At what strain along [001] under uniaxial stress does the mean nearest-neighbour distance of ZnAl2O4 (spinel) come to 1.8979 Å, within 0.0010 Å? Calculations with rigid-ion Morse in LAMMPS provide the answer. Only a fixed set of settings could be run, namely -2.4, -1.6, -0.8 and 0 %.

At 0 %, the first calculation yielded 1.9142 Å. It is known that stretching a crystal usually moves its atoms apart. Because the current value was too high, this pointed to −0.8 % as the next setting, and the run there gave 1.9060 Å. A linear estimate from the last two results puts the target near −1.59 %. I used the closest available setting, −1.6 %, which gave 1.8982 Å. The result meets the target of 1.8979 Å within the tolerance, which ended the search after three runs.